**Thickness of a film with (11-20) faces as a control on the electron affinity of GaAlN2 (P3m1)**

At which thickness of a film with (11-20) faces does the electron affinity of GaAlN2 (P3m1) come to 4.00 eV, within 0.01 eV? Calculations with LDA in CP2K 2026.2 are used to answer this. All calculations start from structures previously relaxed with PBE. Runs are possible at 4.8, 6.3, 7.9 and 9.5 Å only, so the answer has to be one of these settings.

With the setting at 9.5 Å, the first result is 3.91 eV.

With the first setting already at the limit of the range and its result too low, every remaining candidate lies on one side. Next in line is 7.9 Å, with a result of 3.97 eV.

That step was in the right direction yet too small. Going further, to 6.3 Å, gives 4.00 eV.

This meets the target of 4.00 eV: at 6.3 Å, the value is 4.00 eV, after three runs.